The aim is to find, among 15 films with (11-20) faces, one with an ionisation energy of 5.76 eV, give or take 0.10 eV. Candidates are calculated one by one with LDA in CP2K 2026.2. For the record, r2SCAN was used to relax the crystal structures before these values were calculated.

The table below shows each candidate's band gap, as found in earlier calculations.

```
candidate          crystal structure    film  band gap (eV)
AlGa2In2P5(11-20)                R3m   4.0 Å          1.879
AlGaAsP(11-20)                  P3m1   5.9 Å          1.001
ScAl2InN4(11-20)                P3m1   5.0 Å          0.967
Zn2Cd2HgS5(11-20)                R3m   4.0 Å          2.117
Pb5Se2S3(11-20)                 R-3m   8.5 Å          1.070
ScGa3C3(11-20)                 P-6m2   8.6 Å          0.247
CdHClO(11-20)                 P6_3mc   7.3 Å          2.830
GaAlN2(11-20)                    R3m   4.7 Å          1.307
MgS2(11-20)                     R-3m   3.9 Å          1.489
RbSbF6(11-20)                    R-3  15.5 Å          4.939
Ga5Sb2As2P(11-20)                R3m   4.1 Å          1.291
ZnGeN2(11-20)                    R3m   6.4 Å          0.739
In3P2N(11-20)                   P3m1   3.9 Å          1.552
MgCdS2(11-20)                    R3m   4.1 Å          2.697
ScTlS2(11-20)               P6_3/mmc   5.6 Å          1.227
```

Among films with (11-20) faces, a larger band gap has mostly gone with a higher ionisation energy in earlier results. That is used here to pick candidates.

1. The first candidate is Zn2Cd2HgS5(11-20), with an ionisation energy of 6.09 eV.
2. Too high, so the next pick has a smaller band gap. That is In3P2N(11-20), at 1.552 eV, and it comes out at 5.64 eV.
3. Using a linear estimate, a band gap of about 1.703 eV should hit the target. The best match left is AlGa2In2P5(11-20), with 1.879 eV, and its result is 5.81 eV.

This crystal fits the target, and the search ends here.